The task is to identify, among 14 crystals that contain tin, one with a mean nearest-neighbour distance of 3.26 Å within 0.04 Å. Calculations with LDA in VASP 6.6.1 are carried out for one candidate at a time.

The search can draw on the mean atomic mass, which is known for each candidate and listed below.

```json
[
  {"candidate": "Cd3Sn2TeSe4 (I4mm)", "mean atomic mass (u)": 102},
  {"candidate": "NiCu2Sn (P-6m2)", "mean atomic mass (u)": 76},
  {"candidate": "Be2SiSnN4 (I-42m)", "mean atomic mass (u)": 28},
  {"candidate": "Ce3Sn (Cu3Au type)", "mean atomic mass (u)": 135},
  {"candidate": "Ti3Sn (P6_3/mmc)", "mean atomic mass (u)": 66},
  {"candidate": "Ta2GeSnC2 (P3m1)", "mean atomic mass (u)": 96},
  {"candidate": "SrAl2SnO6 (R32)", "mean atomic mass (u)": 36},
  {"candidate": "Sn3N4 (P6_3/m)", "mean atomic mass (u)": 59},
  {"candidate": "TiSnPb2O6 (Pmm2)", "mean atomic mass (u)": 68},
  {"candidate": "Zn2GeSnO6 (R3)", "mean atomic mass (u)": 42},
  {"candidate": "Ge3Sn (P-4m2)", "mean atomic mass (u)": 84},
  {"candidate": "MnSnO4 (Cmmm)", "mean atomic mass (u)": 40},
  {"candidate": "Pd8Ge4Sn3Pb (Cm)", "mean atomic mass (u)": 107},
  {"candidate": "ZrSnPb2O6 (R3m)", "mean atomic mass (u)": 72}
]
```

Among crystals that contain tin, earlier results indicate that a higher mean atomic mass mostly goes with a larger mean nearest-neighbour distance. The selection of candidates is guided accordingly. The search started from Be2SiSnN4, for which the calculated mean nearest-neighbour distance is 1.79 Å. Because the result is too low, a candidate with a higher mean atomic mass followed, namely Ce3Sn with 135 u. The calculated value is 3.27 Å. This crystal meets the requirement, and the search is accordingly closed.